**The share of Cd replaced by Ba needed for a set mean nearest-neighbour distance of CdF2 (fluorite)**

Which share of Cd replaced by Ba brings the mean nearest-neighbour distance of CdF2 (fluorite) to 2.487 Å within 0.020 Å? PET-OMAD-S runs in UPET decide it. Only 0, 25, 50, 75 and 100 % are available as settings.

Run 1, at 25 %, gives 2.390 Å.

Below target, direction unknown. Second run at 0 %: 2.334 Å.

The last two points, joined by a straight line, give about 68 %. Closest available is 75 %, giving 2.480 Å.

The target of 2.487 Å is met within tolerance, so the search stops here.